**Finding a crystal with the wanted net spin moment per atom among films that contain manganese**

This search covers 9 films that contain manganese. The goal is a net spin moment per atom of 1.21 μB within 0.04 μB, and we calculate candidates one at a time using r2SCAN in VASP. Before these calculations, all structures were relaxed with PBEsol.

Below is the density of states near the Fermi level of each candidate, as found in earlier calculations.

| candidate | crystal structure | film | DOS within 0.2 eV of the Fermi level (states/eV per atom) |
|---|---|---|---|
| MnCoP(010) | Pnma | 3.4 Å | 0.74 |
| CaMn2P2(11-20) | P-3m1 | 7.5 Å | 0.63 |
| MnFe2NiPt2(110) | P4/mmm | 7.6 Å | 0.69 |
| CaMn2Ge2(100) | I4/mmm | 7.9 Å | 0.60 |
| MnFeSi4(110) | – | 8 Å, Mn at the surface | 0.50 |
| MnFe6(100) | C2/m | 8.7 Å | 0.81 |
| SrMn2As2(11-20) | P-3m1 | 4.0 Å | 0.38 |
| MnGaNi2(100) | I4/mmm | 3.7 Å | 0.56 |
| MnSi(001) | P2_13 | 8.9 Å | 0.56 |

To pick the next candidate, it helps that in earlier results for films that contain manganese, those with a higher density of states near the Fermi level mostly had a larger net spin moment per atom.

Our first calculation is for MnFe2NiPt2(110) and gives 1.99 μB. The value lies above the target, and MnFeSi4(110), whose density of states near the Fermi level of 0.50 states/eV per atom is lower, is tried next. The result is 0.72 μB. Too low a value calls for a higher density of states near the Fermi level. The candidate CaMn2P2(11-20), with 0.63 states/eV per atom, is calculated next and gives 1.19 μB. This is the crystal we were looking for, so the search stops here.